Density of Ba2TiSnO6 (Fm-3m) as a function of biaxial strain in the (001) plane

We search for the biaxial strain in the (001) plane that brings the density of Ba2TiSnO6 (Fm-3m) to 6.64 g/cm³. The tolerance is 0.02 g/cm³. All runs use PBE in VASP. The settings available for runs are -2, -1, 0, +1 and +2 %, and no others.

At +1 %, the first run yields 6.39 g/cm³. The value so far is too low. We know that stretching a crystal usually lowers its density. This points to -1 % as the next setting. It gives 6.56 g/cm³.

Drawing a straight line through the last two results gives about -1.9 %. The nearest setting we can use is -2 %. There the value is 6.65 g/cm³. This is close enough to the target of 6.64 g/cm³. The search is complete.